Here the search runs over 11 crystals that contain tin. The aim is a formation energy of -0.871 eV/atom, within 0.030 eV/atom, and each candidate is calculated separately with PBE+D3(BJ) in VASP 6.6.1.

The following table gives, for each candidate, the mean nearest-neighbour distance obtained in earlier calculations.

| candidate | mean nearest-neighbour distance (Å) |
|---|---|
| SiSn4Se10 (P-3m1) | 2.6820 |
| TaMo2SnSe3S5 (P3m1) | 2.5033 |
| Ca2SnPbF8 (P4mm) | 2.2670 |
| ZrGe2SnS8 (Pmm2) | 2.4244 |
| MoSnSe4 (P2_1/m) | 2.6152 |
| TaSnSe2S2 (Pm) | 2.5315 |
| SnS2 (I4/m) | 2.5379 |
| VSn2Se6 (P-3m1) | 2.6543 |
| HfSn2SeS5 (P3m1) | 2.5841 |
| ZnCuSn2O4 (I4mm) | 2.0342 |
| ZnSnO2 (Pmm2) | 2.0731 |

Earlier results for crystals that contain tin show that those with a larger mean nearest-neighbour distance mostly have a higher formation energy. This guides the choice of the next candidate.

The first candidate is ZnSnO2, whose formation energy comes out as -1.168 eV/atom. The value falls short, so we pick Ca2SnPbF8, whose mean nearest-neighbour distance is larger at 2.2670 Å. It yields -3.021 eV/atom. Against expectation, Ca2SnPbF8 ends up further from the target. The mean nearest-neighbour distance is a guide, not a law, and the search continues. Since the value is too low, the next candidate is SiSn4Se10, with a larger mean nearest-neighbour distance of 2.6820 Å. Its result is -0.333 eV/atom. A straight line through the last two points meets the target at a mean nearest-neighbour distance of about 2.5989 Å. The nearest candidate left, HfSn2SeS5 with 2.5841 Å, gives -0.881 eV/atom. This crystal satisfies the search, which ends here after four runs.